A crystal with the chosen net spin moment per atom outside the frozen 4f shells among crystals that contain iron

Of 9 crystals that contain iron, I want the one whose net spin moment per atom outside the frozen 4f shells is 1.304 μB, within 0.050 μB. Calculations with PBE in VASP are done for one candidate at a time. The following table shows the volume per atom of the candidates, as obtained in earlier calculations.

| candidate | structure | volume per atom (Å³) |
|---|---|---|
| Tb4Fe13B4 | Cmmm | 14.2 |
| Nd3GaFeSe7 | P6_3 | 25.1 |
| Nd4Fe16B3C | P-6m2 | 13.3 |
| DyAl7Fe5 | Imm2 | 14.4 |
| DyY3Fe4Si4 | P4mm | 17.7 |
| Nd7Fe4B9 | C2/m | 18.0 |
| PrMn3FeB | P6/mmm | 13.8 |
| TmFe6Si2Ge4 | Cmcm | 13.5 |
| Tm3Fe13C2 | P6/mmm | 12.9 |

Earlier results for crystals that contain iron show that those with a larger volume per atom mostly have a smaller net spin moment per atom outside the frozen 4f shells. This guides the choice of the next candidate.

First candidate: Nd4Fe16B3C, with a net spin moment per atom outside the frozen 4f shells of 1.249 μB. That is too low, so the next candidate should have a smaller volume per atom: Tm3Fe13C2, with 12.9 Å³. It gives 1.337 μB. With this, the crystal that meets the target of 1.304 μB is found, and the search ends.